Using PBE in SIESTA 5.4.2, candidates from 9 crystals of space group I422 are calculated one after another until one has a formation energy of −0.42 eV/atom, within 0.02 eV/atom.

The table lists the volume per atom of every candidate, taken from earlier calculations.

```
candidate  volume per atom (Å³)
Al4CuRh                  15.414
YAl3Te4                  27.472
In4NiCu                  19.559
In4CuPd                  20.900
LaGa3Te4                 28.762
YIn3Te4                  30.238
In4CuAu                  21.904
In4CuAg                  22.036
LuGa3Te4                 27.108
```

The choice is guided by earlier results for crystals of space group I422: where the volume per atom is larger, the formation energy is mostly lower.

Calculated first, In4CuAg has a formation energy of 0.02 eV/atom.

Above the target. A larger volume per atom is tried with YIn3Te4 (30.238 Å³), which gives −0.46 eV/atom.

Joining the last two results by a straight line points to a volume per atom of about 29.555 Å³. Among the rest, LaGa3Te4, at 28.762 Å³, is closest. Its result is −0.61 eV/atom.

This runs against the rule of thumb: LaGa3Te4 lands further from the target. Volume per atom is not the only factor. To bring the value up, LuGa3Te4 follows, whose volume per atom of 27.108 Å³ is smaller. Result: −0.41 eV/atom.

This crystal is the one looked for, found after four runs.